For Si5GeN8 (Pm), the question is which biaxial strain in the (001) plane brings the band gap to 4.783 eV, within 0.020 eV. Runs with rSCAN in VASP settle it. The structures used here are not relaxed with the present method but had been relaxed earlier with PBEsol. We are restricted to the settings -2, -1, 0, +1 and +2 %, since these are the only ones for which calculations can be run.

A first calculation at 0 % yields 4.669 eV. Since the value is too low and a single run gives no direction, a further run follows at -2 %. It gives 4.825 eV. Drawing a straight line through the last two results, we expect the target at about -1.5 %. The closest setting we can use is -1 %. It gives 4.770 eV. The target of 4.783 eV is thus met within the tolerance, and the search ends.